This exercise looks for a formation energy of -0.178 eV/atom, within 0.040 eV/atom, among 11 crystals that contain aluminium. Candidates are run one after the other with PET-OMat-S in UPET 0.3.1.

For each candidate the mean nearest-neighbour distance is already known from previous calculations, as shown below.

```
candidate          mean nearest-neighbour distance (Å)
YAl3Ga2N6 (Cm)                                  1.9435
Al3CoPtRh (Immm)                                2.5429
LaPrAl2Si2 (Imm2)                               2.7169
Al2CuAg (P4/mmm)                                2.7577
AlCu3 (Pmm2)                                    2.5619
TiAl2CoCu2 (Amm2)                               2.4987
ZnAl3Ni4 (P4/mmm)                               2.4856
ScAlN2 (I4_1/amd)                               2.0452
ScAlP2 (P3m1)                                   2.4295
AlInAs2 (P3m1)                                  2.5399
Al3Pt (P4/mmm)                                  2.7344
```

Earlier results for crystals that contain aluminium show that those with a larger mean nearest-neighbour distance mostly have a higher formation energy. This guides the choice of the next candidate. First we calculate TiAl2CoCu2: the formation energy is -0.273 eV/atom. Since the value is below the target, the next choice is AlCu3, whose mean nearest-neighbour distance is larger at 2.5619 Å. The result is -0.158 eV/atom. This crystal is the one that was looked for, and the search ends.